At which strain along [001] under uniaxial stress does the density of HfVMn (Imma) reach 10.36 g/cm³, within 0.01 g/cm³? Calculations with PBE in VASP 6.6.1 answer this. Only the values -2, -1, 0, +1 and +2 % can be sampled in the calculations.

The starting point is 0 %. It gives 10.42 g/cm³.

The last value was too high. It is known that stretching a crystal usually lowers its density. This points to +2 % as the next setting. The run gave 10.36 g/cm³.

The value is within the tolerance. No further runs are needed. The search took two runs.